Searching crystals of two elements for a target longitudinal speed of sound

Among 12 crystals of two elements, one with a longitudinal speed of sound of 6.16 km/s (tolerance 0.30 km/s) is wanted. Candidates are calculated singly with PBE in VASP. For each candidate, the volume per atom is already known from previous calculations:

| candidate | volume per atom (Å³) |
|---|---|
| NaBr (NiAs type) | 28.027 |
| AlP (wurtzite) | 20.858 |
| Si5C7 (P1) | 9.345 |
| CdPd (WC type) | 17.866 |
| CoAu3 (Cu3Au type) | 16.640 |
| Sn3N4 (Fd-3m) | 13.642 |
| AlAg (R-3m) | 16.965 |
| ZrW (Cmmm) | 18.626 |
| CuCl (zinc blende) | 19.969 |
| Zr3Al (Cu3Au type) | 21.025 |
| SiO2 (P3_221) | 13.430 |
| Si3C5 (P-43m) | 9.275 |

Previous results for crystals of two elements show volume per atom and longitudinal speed of sound moving in opposite directions in most cases, with a larger volume per atom usually paired with a lower longitudinal speed of sound. This guides the selection.

We start with CoAu3. Its longitudinal speed of sound comes out as 3.13 km/s. Since the value is too low, we choose SiO2, whose volume per atom is smaller at 13.430 Å³. The result is 5.95 km/s. This crystal matches the target of 6.16 km/s, and the search ends after two runs.